We want the thickness of a film with (110) faces at which BAs (zinc blende) has a band gap of 0.586 eV, to within 0.008 eV. The runs use PBE in CP2K. The available settings are 6.8, 10.1, 13.5 and 16.9 Å. There are no runs at any other setting.

Starting point: 16.9 Å, which gives 0.429 eV. Too low at an extreme setting means the search can only move one way. The next run uses 13.5 Å and returns 0.455 eV.

Right direction, too short a step. So we go on to 6.8 Å, which gives 0.582 eV. Inside the tolerance. The search finishes after three runs.